Biaxial strain in the (001) plane needed to reach a target density in Ti3VB4 (Pm)

At which biaxial strain in the (001) plane does the density of Ti3VB4 (Pm) reach 4.817 g/cm³, within 0.010 g/cm³? This is answered here by calculations with PBE in Quantum ESPRESSO 7.5. The runs were limited to 0, +1, +2 and +3 %, and any answer has to be chosen from among these settings.

The search starts at +2 %, and the value there is 4.676 g/cm³. The value so far is too low. Since stretching a crystal usually lowers its density, the next setting to try is +1 %, which gives 4.748 g/cm³. Drawing a straight line through the last two points gives about 0.0 % for the target. The nearest setting we can use is 0 %. It gives 4.820 g/cm³. That result is close enough to the target of 4.817 g/cm³, and no further runs are needed.